### Surface energy of Al2B3As5 (C2) and the thickness of a film with (100) faces required for a given value

At what thickness of a film with (100) faces does the surface energy of Al2B3As5 (C2) reach 1.530 J/m², within 0.010 J/m²? Calculations with r2SCAN in GPAW are used to answer this. Only the settings 4.1, 8.2, 12.4 and 16.5 Å may be used for the runs.

The initial run is made at 16.5 Å and gives 1.562 J/m².

At the extreme setting used first, the value was too high. This leaves only the settings on one side to be tried. The run at 8.2 Å gives 1.525 J/m².

This falls within the tolerance of the target, so the search ends.